# Tuning the mean nearest-neighbour distance of Tl3AsSe3 (R3m) by pressure

This section reports on a search for the pressure at which Tl3AsSe3 (R3m) attains a mean nearest-neighbour distance of 2.734 Å, with a tolerance of 0.002 Å. All runs use r2SCAN in VASP. Runs are possible at 0, 1, 2 and 3 GPa and at no other settings.

The initial run was made at 1 GPa and produced 2.720 Å. Because pressure usually brings the atoms closer together, a value that is too low indicates which side of the range to pursue. The run at 0 GPa was chosen on that basis and yields 2.733 Å. This value agrees with the target of 2.734 Å within the tolerance, and the search ends here.